Search among crystals that contain germanium for a given mean nearest-neighbour distance

Which of the 17 crystals that contain germanium reaches a mean nearest-neighbour distance of 2.40 Å, within 0.03 Å? To answer this, PET-MAD-S 1.6+D3(BJ) calculations in UPET are run for one candidate at a time.

For every candidate, the known mean atomic mass is given in the following table.

<table>
<tr><th>candidate</th><th>structure</th><th>mean atomic mass (u)</th></tr>
<tr><td>Si2GeN4</td><td>Imma</td><td>26</td></tr>
<tr><td>ZnGeN2</td><td>Pna2_1</td><td>42</td></tr>
<tr><td>Ge3N4</td><td>I-43d</td><td>39</td></tr>
<tr><td>ZrGeO4</td><td>I4_1/a</td><td>38</td></tr>
<tr><td>GeSnS4</td><td>P3m1</td><td>53</td></tr>
<tr><td>Ge4SeS7</td><td>P3m1</td><td>49</td></tr>
<tr><td>MgGeO3</td><td>R-3</td><td>29</td></tr>
<tr><td>GeSnSe2S2</td><td>Pm</td><td>69</td></tr>
<tr><td>SiGe3C4</td><td>Cm</td><td>37</td></tr>
<tr><td>Ge3N4</td><td>Fd-3m</td><td>39</td></tr>
<tr><td>La3AgGeS7</td><td>P6_3</td><td>68</td></tr>
<tr><td>SiGeN2O</td><td>Cc</td><td>29</td></tr>
<tr><td>GePbAsP</td><td>R3m</td><td>96</td></tr>
<tr><td>Cd2CuAg3Ge2Te8</td><td>C2</td><td>111</td></tr>
<tr><td>SiGe5N8</td><td>F-43m</td><td>36</td></tr>
<tr><td>CdGeI4</td><td>Pm</td><td>115</td></tr>
<tr><td>GeSnO4</td><td>Cmmm</td><td>43</td></tr>
</table>

For crystals that contain germanium, earlier results point to a link: a higher mean atomic mass usually comes with a larger mean nearest-neighbour distance. The search uses this as a guide. First in line is Ge3N4 (I-43d), whose mean nearest-neighbour distance is 1.84 Å. Since the result is below the target, the next candidate has a higher mean atomic mass. The choice is La3AgGeS7 (68 u), which gives 2.49 Å. Too high. Next comes Ge4SeS7, whose mean atomic mass is lower, at 49 u, and its result is 2.42 Å. With this result, the crystal sought has been found.